Using r2SCAN+rVV10 in VASP, we calculate the band gap of 10 crystals that contain aluminium one at a time until one reaches 1.11 eV, within 0.10 eV. We begin from the mean nearest-neighbour distances obtained in earlier calculations, shown for each candidate in the table that follows.

| candidate | mean nearest-neighbour distance (Å) |
|---|---|
| AlBP2 (P-6m2) | 2.09 |
| Ti3AlC2 (P6_3/mmc) | 2.23 |
| AlGeTe3 (P-31m) | 2.59 |
| La2AlGaO6 (R-3) | 2.02 |
| AlGaTl2Se4 (I-42m) | 2.61 |
| AlInO3 (Imma) | 1.93 |
| Al3InB2N6 (Cm) | 1.66 |
| InAlN2 (P4/mmm) | 2.20 |
| Al2GaInAs2P2 (Cm) | 2.42 |
| Al2PN (P4/mmm) | 2.30 |

Earlier results for crystals that contain aluminium show that those with a larger mean nearest-neighbour distance mostly have a smaller band gap, and we use this to guide the choice of the next candidate. We start with AlInO3 and obtain a band gap of 2.47 eV. The value is too high. A larger mean nearest-neighbour distance should help, so we take Ti3AlC2, whose mean nearest-neighbour distance is 2.23 Å, and obtain 0.00 eV. On a straight line through the last two points, the target corresponds to a mean nearest-neighbour distance of about 2.10 Å. We therefore take AlBP2, whose mean nearest-neighbour distance of 2.09 Å is the closest left, and obtain 1.11 eV. This crystal satisfies the target of 1.11 eV, which ends the search.